# Screening crystals that contain oxygen for a target Debye temperature

Among 11 crystals that contain oxygen, which one has a Debye temperature equal to 600 K, to within 20 K? We answer this by calculating the Debye temperature of candidates in turn, using PET-OMat-S in UPET. The table lists the candidates together with their mean atomic masses, which are already known.

```
candidate          mean atomic mass (u)
Li3TiAl2O6 (C2/m)                  18.2
W3MoO12 (R-3)                      52.5
Nb2ZnCdO7 (C2)                     43.2
LaSc2FeO6 (R3)                     38.1
ZrGeO4 (Cmmm)                      38.0
NbV3O8 (Cmmm)                      31.1
Li2MnCo3O8 (R3m)                   26.7
LuFeNiO4 (R3m)                     50.5
VO2 (P2_1/c)                       27.6
ZnCd2CuO4 (P3m1)                   52.2
MgCdGePbO6 (R3)                    51.3
```

In earlier results for crystals that contain oxygen, those with a higher mean atomic mass have mostly had a lower Debye temperature, so we choose candidates with this in mind. The first candidate is VO2, whose Debye temperature comes out at 708 K. That is too high, so we turn to a crystal with a higher mean atomic mass: ZrGeO4, whose mean atomic mass is 38.0 u. It gives 619 K. So this is the crystal we were seeking, and no further candidates need be examined.